The search concerns 16 crystals of two elements, and the goal is a Young's modulus of 275 GPa, within 10 GPa. With PBEsol in SIESTA, the candidates are calculated one at a time. Values of the formation energy, known from earlier calculations, are available for all candidates and are gathered below.

| candidate | formation energy (eV/atom) |
|---|---|
| Al3Cu (P4/mmm) | -0.113 |
| RuSi (P2_13) | -0.684 |
| GaP (Pa-3) | -0.253 |
| HfO2 (P4_2/mnm) | -3.661 |
| CdTe (rock salt) | -0.248 |
| CaO (rock salt) | -3.182 |
| NiSi2 (fluorite) | -0.418 |
| GeS2 (I-42d) | -0.327 |
| GaN (wurtzite) | -0.751 |
| SiGe (NiAs type) | 0.286 |
| AlP (NiAs type) | -0.408 |
| AgCl (rock salt) | -0.488 |
| Al3Cu (Cmmm) | -0.047 |
| KN3 (R-3m) | -0.344 |
| LaGa3 (Cu3Au type) | -0.500 |
| YAl3 (Cu3Au type) | -0.461 |

For crystals of two elements, earlier results link a higher formation energy to a lower Young's modulus in most cases. The choice of the next candidate follows this rule.

We begin with YAl3, which gives 158 GPa. Below the target as it is, this result calls for a crystal with a lower formation energy. The choice falls on GaN, with -0.751 eV/atom, which gives 264 GPa. With the last value too low, CaO is taken next, as its formation energy (-3.182 eV/atom) is lower. The calculation yields 198 GPa. With CaO, the result departs from the target rather than approaching it. This shows that the formation energy is not all that matters, and the search continues. With the last value too low, HfO2 is taken next, as its formation energy (-3.661 eV/atom) is lower. The calculation yields 272 GPa. Here the target of 275 GPa is met, and the crystal in question has been found after four runs.